At which share of Al replaced by Sc does the volume per atom of AlN (P4_2/mnm) come to 12.345 Å³, within 0.200 Å³? This is determined from r2SCAN calculations carried out in the unnamed code. Calculations can be carried out only at 0, 25, 50, 75 and 100 %.

The first run, at 0 %, gives 10.826 Å³.

The search began at an extreme of the available settings. The value obtained there was too low, which leaves only settings on one side. Of these, 50 % is taken next and gives 12.836 Å³.

The results at 0 % and 50 % lie on opposite sides of the target. At 25 %, between these two settings, the value is 11.794 Å³.

The search ends without a suitable setting. Although 12.345 Å³ lies between the results for the adjacent settings 25 % and 50 %, both fall outside the tolerance. The nearer result is that for 50 %, 12.836 Å³, and a straight line between the two reaches the target at about 38 %.